There are 14 films that contain sulfur to choose from, and the target is an ionisation energy of 6.3 eV, within 0.1 eV. Each candidate gets its own PBEsol calculation in GPAW.

Previous calculations supply the band gap for all of the candidates, collected here.

```
candidate	crystal structure	film	band gap (eV)
BaSeS3(100)	P2_1/m	10.9 Å	1.12
PbSnS2(10-10)	R-3m	5.9 Å	0.45
Ge4TeSeS2(010)	Cm	5.9 Å	0.59
ScCuS2(11-20)	P3m1	3.7 Å	1.58
MgS(11-20)	wurtzite	6.0 Å	3.24
MgHg2SeS2(100)	I-4m2	6.3 Å	1.08
BeCdSeS(11-20)	R3m	5.8 Å	2.23
GeSnTeS(11-20)	R3m	8.3 Å	0.65
SnS(010)	Pnma	10.0 Å	0.77
Ga2CS(11-20)	R3m	5.3 Å	0.35
SrS(001)	rock salt	14.9 Å	2.35
AgBiS2(11-20)	R-3m	8.3 Å	1.69
KCuS2(100)	Cmcm	13.5 Å	0.31
RbSO2F(001)	P2_1/m	6.8 Å	4.42
```

Among films that contain sulfur, a larger band gap has mostly gone together with a higher ionisation energy in earlier results, and that pattern guides the search.

The first candidate is Ge4TeSeS2(010), and its ionisation energy comes out as 4.8 eV. To bring the value up, a crystal with a larger band gap is chosen: MgS(11-20), at 3.24 eV. It gives 6.2 eV. This is the crystal the search was looking for, found after two runs.